The volume per atom of Ni3PtSi4 (Pm) was to be brought to 12.862 Å³, within 0.009 Å³, by choice of the biaxial strain in the (001) plane. The runs used PBEsol in GPAW. Runs were possible only at the following settings: 0, +0.5, +1 and +1.5 %.

The run at +1 % came first and gave 12.794 Å³. The value so far was too low. Since stretching a crystal usually gives it more volume, the next run used +1.5 %, which gave 12.857 Å³. That met the target of 12.862 Å³ within the tolerance, so the search stopped.